At which strain along [010] under uniaxial stress does the volume per atom of Hf2WMoN4 (C2/m) reach 10.87 Å³, within 0.01 Å³? We answer this with r2SCAN calculations in VASP. We pick the answer from -1.2, 0, +1.2 and +2.4 %, because those are the only settings we can run.

We start at +2.4 % and get 11.01 Å³.
The current value is too high. Physics tells us that stretching a crystal usually gives it more volume. On that basis we pick 0 % next and get 10.87 Å³.
This meets the target of 10.87 Å³ within the tolerance, which ends the search after two runs.